### Among crystals that contain arsenic, one crystal with the wanted lattice thermal conductivity at 300 K

Among 14 crystals that contain arsenic, a crystal is sought whose lattice thermal conductivity at 300 K is 23.84 W/(m K), within 2.00 W/(m K). Each candidate is calculated in turn with PET-MAD-S 1.6, using UPET.

The table below lists the transverse speed of sound for each candidate, taken from earlier calculations.

```json
[
  {"candidate": "CuGeAsSe", "structure": "R3m", "transverse speed of sound (km/s)": 2.4},
  {"candidate": "B3SbAsP", "structure": "P3m1", "transverse speed of sound (km/s)": 4.7},
  {"candidate": "GaB2SbAs2", "structure": "P3m1", "transverse speed of sound (km/s)": 3.5},
  {"candidate": "Ga4AsP3", "structure": "P-43m", "transverse speed of sound (km/s)": 3.2},
  {"candidate": "Al3B2As3P2", "structure": "R3m", "transverse speed of sound (km/s)": 4.1},
  {"candidate": "Al2SbAs", "structure": "P3m1", "transverse speed of sound (km/s)": 2.8},
  {"candidate": "In5Sb2As3", "structure": "Imm2", "transverse speed of sound (km/s)": 2.0},
  {"candidate": "Al3Ga2As3P2", "structure": "R3m", "transverse speed of sound (km/s)": 3.3},
  {"candidate": "NaMgAs", "structure": "P4/nmm", "transverse speed of sound (km/s)": 2.9},
  {"candidate": "K4ZnAs2", "structure": "R-3m", "transverse speed of sound (km/s)": 1.9},
  {"candidate": "Al2BAsP2", "structure": "P3m1", "transverse speed of sound (km/s)": 4.4},
  {"candidate": "Al2InAsP2", "structure": "P3m1", "transverse speed of sound (km/s)": 3.2},
  {"candidate": "CdSnAsP", "structure": "I2_12_12_1", "transverse speed of sound (km/s)": 2.2},
  {"candidate": "AlInAs2", "structure": "R3m", "transverse speed of sound (km/s)": 2.6}
]
```

Within crystals that contain arsenic, earlier data show that crystals with a higher transverse speed of sound mostly also have a higher lattice thermal conductivity at 300 K. This is used to direct the search.

For the first candidate, K4ZnAs2, the lattice thermal conductivity at 300 K is found to be 1.12 W/(m K).

The result falls short of the target, so the search turns to a higher transverse speed of sound. With CdSnAsP, whose transverse speed of sound is 2.2 km/s, the value is 12.64 W/(m K).

Since the result is too low, CuGeAsSe is chosen next for its higher transverse speed of sound of 2.4 km/s. The result is 11.49 W/(m K).

The result for CuGeAsSe moved away from the target, contrary to the rule of thumb. The transverse speed of sound therefore does not decide the matter alone. The search continues. As the value is below the target, AlInAs2 is tried next, having a higher transverse speed of sound (2.6 km/s). It yields 24.30 W/(m K).

This crystal is the one sought, and the search ends here.